**The volume per atom of Ti5S8 (C2/m) as a function of biaxial strain in the (001) plane**

For Ti5S8 (C2/m), we seek the biaxial strain in the (001) plane at which the volume per atom comes to 18.50 Å³ within 0.05 Å³, using r2SCAN calculations in VASP. Calculations are available only at -1.2, 0, +1.2 and +2.4 %, so the answer must be chosen from these settings.

At 0 %, the starting point, the result is 18.14 Å³.

It is known that stretching a crystal usually gives it more volume. The present value is too low, so the search moves to +1.2 % and obtains 18.47 Å³. With this result inside the tolerance, the search stops.